To establish the pressure that gives LiLaTi2O6 (I-42m) a minimum direct gap of 3.070 eV (tolerance 0.007 eV), a series of mBJ calculations was performed with VASP 6.6.1. The structures were not relaxed in this step but had already been optimised with r2SCAN. Runs are available at 0, 3, 6 and 9 GPa and at no other settings.

We began at 9 GPa, which yielded 3.154 eV. An extreme setting was used for the first run, and its value exceeded the target. The remaining candidates therefore all lay to one side of it. Moving to 6 GPa gave 3.108 eV. A linear estimate based on the last two runs places the target near 3.5 GPa. We therefore calculated at 3 GPa, the closest available setting, and obtained 3.066 eV. With this value inside the tolerance, the search was concluded.